Which of 10 crystals of space group P3m1 that contain phosphorus comes to an effective hole mass of 0.186 mₑ, within 0.005 mₑ? Calculations with LDA in SIESTA, made one candidate at a time, answer this. Before these calculations, I relaxed the crystal structures with PBEsol.

The band gap of each candidate is known from earlier calculations and is listed in the following table.

```json
[
  {"candidate": "AlGaInP3", "band gap (eV)": 1.002},
  {"candidate": "AlGa2P3", "band gap (eV)": 1.476},
  {"candidate": "Ga2InP3", "band gap (eV)": 0.881},
  {"candidate": "GaInP2", "band gap (eV)": 0.573},
  {"candidate": "AlGaIn4P6", "band gap (eV)": 0.609},
  {"candidate": "AlGa5P6", "band gap (eV)": 1.298},
  {"candidate": "AlB3P2N2", "band gap (eV)": 0.893},
  {"candidate": "GaIn2P3", "band gap (eV)": 0.531},
  {"candidate": "Ga2BP3", "band gap (eV)": 0.766},
  {"candidate": "AlInP2", "band gap (eV)": 1.353}
]
```

The choice was guided by earlier results for crystals of space group P3m1 that contain phosphorus, in which a larger band gap mostly came with a larger effective hole mass.

1. A first calculation for AlInP2 gave 0.292 mₑ.
2. The value was too high. Ga2InP3 has a smaller band gap (0.881 eV) and gave 0.183 mₑ.

Its value matches the target of 0.186 mₑ within the tolerance, so this is the crystal I was looking for.